Here the search runs over 10 crystals that contain zinc: the aim is a maximum atomic spin moment of 0.728 μB, within 0.100 μB, and each candidate is calculated on its own with PBEsol in the unnamed plane-wave code.

For each candidate, the mean nearest-neighbour distance has already been calculated. Those values are as follows.

| candidate | mean nearest-neighbour distance (Å) |
|---|---|
| Mn2ZnS3 (C2/m) | 2.495 |
| ZnFe2Co4Si (P4/nmm) | 2.388 |
| ZnCuO2 (P-4m2) | 1.953 |
| ZnCdCu2O4 (Pmm2) | 2.095 |
| PrZn3Si2 (P6/mmm) | 2.644 |
| Zn7CuO8 (Amm2) | 1.957 |
| DyZnTl (P6_3/mmc) | 2.883 |
| Mn2ZnPd (P4/mmm) | 2.600 |
| TiZnNi3SiO8 (R3m) | 1.826 |
| ZnNi2O4 (spinel) | 1.937 |

Earlier results for crystals that contain zinc show that those with a larger mean nearest-neighbour distance mostly have a larger maximum atomic spin moment as well, which helps to guide the choice.

The search opens with Mn2ZnPd, and the result is 3.426 μB. To bring the value down, the next choice has a smaller mean nearest-neighbour distance: ZnCuO2, at 1.953 Å, giving 0.460 μB. A straight line through the last two points suggests a mean nearest-neighbour distance near 2.011 Å. Of those left, Zn7CuO8 (1.957 Å) comes closest, and yields 0.548 μB. The result falls short, pointing to a crystal with a larger mean nearest-neighbour distance. We take ZnCdCu2O4, at 2.095 Å, and obtain 0.650 μB. That settles it: this is the crystal that meets the target of 0.728 μB.